Finding a crystal with a target maximum gap near the Fermi level among point defects in crystals that contain nitrogen

We look for a crystal among 11 point defects in crystals that contain nitrogen with a maximum gap near the Fermi level of 2.06 eV, to within 0.10 eV. Each candidate is calculated separately, using PBEsol in Quantum ESPRESSO.

The table below lists the change in volume per atom of every candidate, as known from earlier calculations.

```
candidate  crystal structure                      defect  change in volume (%)
Y2ScGaN4                R-3m                      25% Ca                  0.18
NaNO3                   R-3c                     16.7% F                  7.12
BN                  wurtzite   S-doped, cell of 36 atoms                  4.20
ScAl7N8                   Cm                    7.14% Hg                  3.19
GaAlN2                  P3m1  Sn-doped, cell of 32 atoms                  2.95
SiGeN2O                   Cm   P-doped, cell of 30 atoms                  2.63
AlN                rock salt   C-doped, cell of 32 atoms                  1.06
YGaN2                  P-4m2  Ca-doped, cell of 32 atoms                 -0.14
Y3Sc3InN7                R3m  Ga-doped, cell of 42 atoms                 -0.47
Ge3N4                  I-43d   O-doped, cell of 28 atoms                  1.81
AlGa2N3                 P3m1   C-doped, cell of 48 atoms                  0.66
```

In earlier results for point defects in crystals that contain nitrogen, the maximum gap near the Fermi level has mostly been larger where the change in volume per atom is larger, so the change in volume per atom serves as a guide for picking candidates.

First up is ScAl7N8 with 7.14% Hg, with a result of 2.40 eV. The target lies below this result, so the search continues with P-doped SiGeN2O, which has a smaller change in volume per atom of 2.63 %. It yields 1.83 eV. A straight line through the last two results puts the target at a change in volume per atom of about 2.86 %. Of the candidates left, Sn-doped GaAlN2 comes nearest (2.95 %), and it gives 2.12 eV. That settles it after three runs: this crystal is the one we were looking for.